## Finding the pressure that gives BaSnCO (P3m1) a chosen change in volume per atom

We look for the pressure that gives BaSnCO (P3m1) a change in volume per atom of -4.636 %, within 0.200 %, using SevenNet-0 calculations in SevenNet. The available runs cover 1, 2, 3 and 4 GPa and nothing in between.

The first run, at 2 GPa, gives -2.438 %. To see which way the value moves after a first result that is too high, we add a run at 3 GPa and obtain -3.597 %.

Drawing a straight line through the last two points puts the target near 3.9 GPa. The closest setting we can use is 4 GPa, and it yields -4.714 %. With the target reached within the tolerance, no further runs are needed. In total the search took three runs.